# Determination of the biaxial strain in the (001) plane at which Ga6Sb3AsP2 (Pm) attains a specified volume per atom

The question considered is which biaxial strain in the (001) plane brings the volume per atom of Ga6Sb3AsP2 (Pm) to 24.019 Å³, with a tolerance of 0.040 Å³. It is answered by PBEsol calculations in VASP 6.6.1. The search is restricted to the computed settings, namely -2.4, -1.6, -0.8 and 0 %.

The search begins at 0 %, where the result is 24.589 Å³. As stretching a crystal usually gives it more volume, and the value obtained so far was too high, the search continued with −1.6 %. The result was 24.000 Å³. The result is close enough to 24.019 Å³, so no further runs are needed. The search took two runs.